At which biaxial strain in its plane does the mean nearest-neighbour distance of ZrHfSe2S2 (single layer) reach 2.6157 Å, within 0.0010 Å? Calculations with PBE in GPAW should answer this. The choice is limited to 0, +1, +2 and +3 %. Settings in between can't be run.

The search begins at 0 %, with a result of 2.6006 Å.

The value so far is too low. Since stretching a crystal usually moves its atoms apart, the next setting to try is +1 %. It gives 2.6084 Å.

Drawing a straight line through the last two results gives roughly +1.9 %. The nearest setting we can use is +2 %, and it gives 2.6162 Å.

That is within the tolerance, so the search stops here.